Which of 12 films with (100) faces that contain gold has a density of states near the Fermi level of 0.25 states/eV per atom, within 0.03 states/eV per atom? The density of states near the Fermi level is calculated with r2SCAN in the unnamed plane-wave code, one candidate at a time.

The mean nearest-neighbour distance of each candidate, known from earlier calculations, is listed below.

| candidate | crystal structure | film | mean nearest-neighbour distance (Å) |
|---|---|---|---|
| Nb8Au(100) | I4/mmm | 9.7 Å | 2.752 |
| InAu2Pd6Sb3(100) | – | 8 Å, Au at the surface | 2.691 |
| AgAu3(100) | I4/mmm | 6.1 Å | 2.857 |
| AuSn2(100) | Pbca | 10.4 Å | 2.777 |
| Ag8Au(100) | I4/mmm | 8.6 Å | 2.826 |
| Au9HgSn2(100) | C2 | 13.1 Å | 2.799 |
| LaCuAuGe2(100) | I-4m2 | 10.7 Å | 2.645 |
| V8Au(100) | I4/mmm | 4.4 Å | 2.441 |
| Sr3Zn3Ag4Au11(100) | – | 11 Å, Ag at the surface | 2.784 |
| AuPdSn8(100) | C222 | 9.9 Å | 2.743 |
| CoAuSi2(100) | Pmn2_1 | 5.2 Å | 2.259 |
| AgAu2Pt3(100) | C2 | 7.0 Å | 2.756 |

For films with (100) faces that contain gold, earlier results indicate that the density of states near the Fermi level is mostly lower where the mean nearest-neighbour distance is larger. The choice of candidates follows this.

Starting with CoAuSi2(100), the result is 0.44 states/eV per atom. The result exceeds the target. The next candidate therefore has a larger mean nearest-neighbour distance: V8Au(100) (2.441 Å), which gives 1.11 states/eV per atom. The result for V8Au(100) moved away from the target, against the rule of thumb, so the mean nearest-neighbour distance is not all that counts. The search continues. Being above the target, this calls for a larger mean nearest-neighbour distance. AgAu3(100), at 2.857 Å, gives 0.24 states/eV per atom. This crystal meets the target of 0.25 states/eV per atom within the tolerance, and the search stops.